At what share of Sc replaced by Al does ScN (rock salt) get a lattice parameter a of 4.44 Å, within 0.02 Å? Calculations with PBE in SIESTA answer that. As for the grid, it covers 0, 25, 50, 75 and 100 % and nothing in between, since no other settings could be run.

The first run, at 75 %, gives 4.23 Å. To see which way to go from a value that is too low, a second run at 100 % is needed. It gives 4.08 Å. A straight line through the last two runs reaches the target at about 40 %. The nearest available setting is 50 %, which gives 4.34 Å. Linearly, the last two runs point to about 31 %. I used 25 %, the nearest setting, and got 4.44 Å. That matches 4.44 Å within tolerance, so the search is done.